**Volume per atom of WC (WC type) as a function of strain along [0001] under uniaxial stress**

Target: a volume per atom of 10.46 Å³ for WC (WC type), within 0.02 Å³. Setting: strain along [0001] under uniaxial stress. Method: r2SCAN in the unnamed plane-wave code. The available settings are limited to -2.4, -1.2, 0, +1.2 and +2.4 %.

First up is 0 %, giving 10.41 Å³. The value so far is too low. Since stretching a crystal usually gives it more volume, the next run uses +1.2 %, which gives 10.50 Å³. None of the available settings works. Results for 0 % and +1.2 % lie on either side of 10.46 Å³, and there is no setting in between. Of the two, +1.2 % is closer at 10.50 Å³, and a straight-line estimate reaches 10.46 Å³ at about +0.7 %.